Among 10 crystals of space group P-43m, one with an estimated Vickers hardness of 5.7 GPa within 0.1 GPa is sought. LDA calculations in CP2K, one candidate at a time.

Below are the bulk moduli of all candidates, as calculated earlier.

```json
[
  {"candidate": "Al4Sb3As", "bulk modulus (GPa)": 60.11},
  {"candidate": "Ge7Sn", "bulk modulus (GPa)": 66.89},
  {"candidate": "Ga4Sb3P", "bulk modulus (GPa)": 61.71},
  {"candidate": "SiC7", "bulk modulus (GPa)": 361.94},
  {"candidate": "GaAl3As4", "bulk modulus (GPa)": 74.25},
  {"candidate": "Ga4SbAs3", "bulk modulus (GPa)": 66.71},
  {"candidate": "GaIn3As4", "bulk modulus (GPa)": 62.26},
  {"candidate": "In4SbAs3", "bulk modulus (GPa)": 55.56},
  {"candidate": "Si3Sn5", "bulk modulus (GPa)": 59.84},
  {"candidate": "Al4SbAs3", "bulk modulus (GPa)": 68.85}
]
```

Earlier results for crystals of space group P-43m show that a higher bulk modulus mostly goes with a higher estimated Vickers hardness. This guides the choice of candidates.

Candidate 1 is Ge7Sn, with an estimated Vickers hardness of 7.2 GPa. The value is above the target, so the next candidate has a lower bulk modulus. This is Si3Sn5 (59.84 GPa), which gives 5.7 GPa. Close enough to 5.7 GPa, so this is the crystal sought.